The question: at which biaxial strain in the (001) plane does the strain normal to the plane of SrO (rock salt) reach -0.359 %, within 0.090 %? Calculations with r2SCAN in the unnamed code answer it. Runs are available only at -1.6, -0.8, +0.8 and +1.6 %.

The starting point is -1.6 %. There the value is 0.884 %. At this point the value is too high. A known fact helps here: a crystal that is stretched in a plane usually gets thinner across it. It points the search toward -0.8 %. The value for -0.8 % is 0.434 %.

The last two runs define a straight line. That line hits the target at roughly +0.61 %. The run at +0.8 %, the nearest setting, gives -0.420 %. That result is close enough to the target of -0.359 %. The search stops here.